I want to find, among 13 crystals that contain iron, one with a net spin moment per atom of 0.8 μB within 0.1 μB. Each candidate is calculated separately with r2SCAN in GPAW.

Here is the density of states near the Fermi level of each candidate as known from earlier calculations.

| candidate | structure | DOS within 0.2 eV of the Fermi level (states/eV per atom) |
|---|---|---|
| Fe2Ni | antifluorite | 0.764 |
| Fe2NiPt | Pmm2 | 0.627 |
| FeRh | CsCl type | 0.796 |
| Sr2FeWO6 | Fm-3m | 0.172 |
| FeCu2 | fluorite | 0.732 |
| Sr2NbFeO6 | P4/mmm | 0.132 |
| CaFeSbF | P4/nmm | 0.482 |
| FeRuSb2O6 | Cm | 0.226 |
| FeCo3Ge | Cmcm | 0.487 |
| Fe2MoB4 | Immm | 0.470 |
| FeRuBi2O6 | C2/m | 0.291 |
| BaHfFe2O6 | P4/mmm | 0.426 |
| Fe3Pd3Pt2 | P-4m2 | 0.702 |

In earlier results for crystals that contain iron, the net spin moment per atom is mostly larger when the density of states near the Fermi level is higher. This tells me which candidate to try.

My first choice is Sr2NbFeO6, which gives 0.5 μB. The value is too low, so the next candidate is FeRuSb2O6, with a higher density of states near the Fermi level of 0.226 states/eV per atom. It yields 0.6 μB. I draw a straight line through the last two results. It meets the target at a density of states near the Fermi level near 0.414 states/eV per atom, so I take BaHfFe2O6, with 0.426 states/eV per atom, and get 0.8 μB. That matches the target of 0.8 μB within the tolerance, so I stop here.